**Screening crystals of three elements for a wanted band gap**

We are looking for a crystal among 11 crystals of three elements with a band gap of 1.87 eV, give or take 0.20 eV. Each candidate is calculated in turn with G0W0@PBE in VASP 6.6.1. The crystal structures had been relaxed with PBE before these calculations. The mean atomic mass is already known for every candidate, as listed below.

```
candidate                  mean atomic mass (u)
TiSiO4 (F-43m)                            23.32
NaClO4 (Cmcm)                             20.41
SiSnC2 (I-42d)                            42.70
Al3GaO6 (R-3)                             24.67
Sc3InN4 (P4/mmm)                          38.21
Ga6As5P (Cm)                              68.66
Be2SeS (P-4m2)                            32.26
Zr3HfS8 (P-4m2)                           59.05
Si3SnO8 (P2/m)                            27.58
Sc3InN4 (P-6m2)                           38.21
MgAgF3 (cubic perovskite)                 37.83
```

Earlier results for crystals of three elements show that those with a higher mean atomic mass mostly have a smaller band gap. We use that to pick the next candidate.

The first candidate, TiSiO4, gives 6.93 eV. That is too high, so we pick a crystal with a higher mean atomic mass next: Zr3HfS8, whose mean atomic mass is 59.05 u. It gives 1.50 eV. The result is below the target, so we move to a lower mean atomic mass and try SiSnC2, at 42.70 u. It gives 1.89 eV. This crystal meets the target of 1.87 eV within the tolerance, and the search ends.